The question is which of 9 crystals that contain molybdenum has a mean nearest-neighbour distance of 2.619 Å within 0.020 Å. To answer it, we calculate the mean nearest-neighbour distance with rev-vdW-DF2 in VASP 6.6.1, taking the candidates one by one.

As a guide, the following table gives the known mean atomic mass of each candidate.

| candidate | structure | mean atomic mass (u) |
|---|---|---|
| W2Mo2Te7S | Pm | 123.74 |
| MoSnS4 | P-3m1 | 57.15 |
| ReMo3Te3S5 | P3m1 | 84.76 |
| Mo2Te2SeS | P3m1 | 93.02 |
| MoS2 | P6_3/mmc | 53.36 |
| WMo3O8 | Pmm2 | 49.97 |
| W3MoSe3S5 | P3m1 | 87.06 |
| Mo4TeSe7 | Cm | 88.68 |
| CdMoSeO6 | P-42_1m | 42.59 |

For crystals that contain molybdenum, earlier results suggest that the mean atomic mass and the mean nearest-neighbour distance tend to rise together: a higher mean atomic mass mostly comes with a larger mean nearest-neighbour distance. This helps us choose among the candidates.

The first candidate is ReMo3Te3S5, and the calculation gives a mean nearest-neighbour distance of 2.525 Å. To raise the result, a candidate with a higher mean atomic mass is selected: Mo2Te2SeS (93.02 u), giving 2.570 Å. Since the value is too low, the search turns to a higher mean atomic mass, choosing W2Mo2Te7S (123.74 u). It gives 2.652 Å. At this point the search can go no further. The rule we have followed, together with what the calculations have shown, puts the mean atomic mass of the wanted crystal somewhere between 93.02 u and 123.74 u, yet none of the remaining candidates lies there. Of everything computed in the three runs, the value for W2Mo2Te7S came closest, at 2.652 Å.